Density of states near the Fermi level of TlFeNiS2 (I-4m2) as a function of share of S replaced by Te

Calculations with PBEsol, carried out in VASP 6.6.1, are used to find the share of S replaced by Te that brings the density of states near the Fermi level of TlFeNiS2 (I-4m2) to 0.852 states/eV per atom, within 0.004 states/eV per atom. Runs exist for 0, 25, 50, 75 and 100 % only.

The first run, at 25 %, gives 0.710 states/eV per atom.

The result falls short of the target. To find the direction, a second run follows at 50 % and yields 0.748 states/eV per atom.

A further step in the same direction, to 100 %, returns 0.864 states/eV per atom.

Between 50 % and 100 % the target must be crossed. At 75 %, in that interval, the result is 0.854 states/eV per atom.

The search is complete after four runs, since the result lies within the tolerance.